**Sc3Fe2Si3 (Cmcm): mean nearest-neighbour distance against shear strain between [100] and [010]**

We search for the shear strain between [100] and [010] that brings the mean nearest-neighbour distance of Sc3Fe2Si3 (Cmcm) to 2.4695 Å. The tolerance is 0.0007 Å. All runs use PET-OMat-S in UPET 0.3.1. Calculations can be done for 0, +1.12, +2.25 and +3.38 % and for no other setting.

At +3.38 %, the first run yields 2.4676 Å.

The first run at an extreme setting gave a value that was too low. This leaves settings on one side only. We therefore try +2.25 %. The result is 2.4711 Å.

The target of 2.4695 Å lies between the results for +2.25 % and +3.38 %. Neither result is within the tolerance. The closer one is +2.25 %, with 2.4711 Å. A straight line between the two results reaches the target at about +2.8 %.